PBEsol calculations with VASP 6.6.1 locate the strain along [100] under uniaxial stress giving MnCuO2 (P-1) a volume per atom of 11.21 Å³ (tolerance 0.01 Å³). Calculations are available only at -1, -0.5, 0, +0.5 and +1 %.

A first calculation at 0 % yields 11.17 Å³.

The result so far is too low. Given that stretching a crystal usually gives it more volume, +1 % is run next and yields 11.21 Å³.

This meets the target of 11.21 Å³ within tolerance, ending the search after two runs.